The question is which of 16 crystals of three elements has a maximum zone-centre phonon frequency without LO shift of 260 cm⁻¹, within 20 cm⁻¹. The maximum zone-centre phonon frequency without LO shift is calculated with PET-MAD-S 1.6 in UPET 0.3.1, one candidate at a time. Earlier calculations supply the bulk modulus of the candidates, which the table below collects.

```
candidate,structure,bulk modulus (GPa)
WMo5N6,C2/m,297.9
Al2GaSb3,P3m1,50.4
Y3CuN,Pm-3m,84.7
TaNbGe4,P2,139.0
Ti4MoC5,R-3m,249.6
Si8GeC3,Cm,94.3
MgHg3S4,Amm2,55.1
Pd6SiGe2,P-6,156.3
Cd4PbS5,I4/mmm,69.8
BaSrGe6,Fm-3m,50.2
CaLaCd4,F-43m,55.1
Nb3CN2,C2/m,257.9
HfTi4N5,Immm,242.2
Si5Ge6Pb,P3m1,69.8
GaAlSb2,R3m,50.0
TaNbB2,P-6m2,174.1
```

Earlier results for crystals of three elements show that those with a higher bulk modulus mostly have a higher maximum zone-centre phonon frequency without LO shift. The choice of candidate follows this rule.

For Pd6SiGe2, the first candidate, the maximum zone-centre phonon frequency without LO shift comes out as 311 cm⁻¹. Since the result lies above the target, the next candidate should have a lower bulk modulus. The choice is TaNbGe4 (139.0 GPa), giving 258 cm⁻¹. The result meets the target of 260 cm⁻¹ within the tolerance, so this is the crystal sought.